For Ga2O3 (C2/m), we look for the biaxial strain in the (001) plane that gives an in-plane stress of -4.9 GPa within 0.6 GPa. Each run is a calculation with GFN1-xTB in tblite. The setup permits calculations at -2.4, -1.2, +1.2 and +2.4 %, and no other values can be chosen.

Starting at +2.4 %, the value comes out as 5.7 GPa. It is known that more stretching needs more tensile stress. With the present value too high, the search therefore continues with +1.2 %, and the result is 3.0 GPa.

From the last two runs, a linear estimate gives about -2.3 %. The next run is made at -2.4 %, the setting closest to it, with the result -6.3 GPa. The runs at -2.4 % and +1.2 % fall on either side of the target, so we continue at -1.2 % and obtain -3.1 GPa. No available setting meets the tolerance. The target of -4.9 GPa falls between the results for the neighbouring settings -2.4 % and -1.2 %, and the closest result is that of -2.4 %, namely -6.3 GPa. Linear interpolation between the two places the target at about -1.9 %.